The task is to find, among 10 crystals that contain chromium, one with a maximum atomic spin moment of 3.045 μB, within 0.080 μB. Candidates are calculated one by one with PBEsol in Quantum ESPRESSO. The table lists the volume per atom of each candidate from earlier calculations.

| candidate | structure | volume per atom (Å³) |
|---|---|---|
| LiCrTe2 | P-3m1 | 22.20 |
| MnCr2Sb3 | P-3m1 | 19.19 |
| CrAuO2 | R-3m | 11.76 |
| Ta4Cr2N3 | C2/m | 11.94 |
| MnCrN2F2 | Cmmm | 11.09 |
| Nb2CrCN2 | P-3m1 | 10.01 |
| CrPbO4 | Cmmm | 11.69 |
| NbCrN2 | P4/mmm | 9.66 |
| MnCrB8 | C2/m | 7.23 |
| Cr3S4 | C2/m | 14.82 |

The choice is guided by earlier results. For crystals that contain chromium, a larger volume per atom mostly means a larger maximum atomic spin moment.

The first candidate is Ta4Cr2N3. Its maximum atomic spin moment comes out at 0.871 μB. Too low. Next comes MnCr2Sb3, whose volume per atom is larger at 19.19 Å³. Its result is 2.805 μB. This is too low. The next candidate should have a larger volume per atom. LiCrTe2, at 22.20 Å³, gives 3.012 μB. LiCrTe2 gives 3.012 μB and meets the target. The search needed three runs.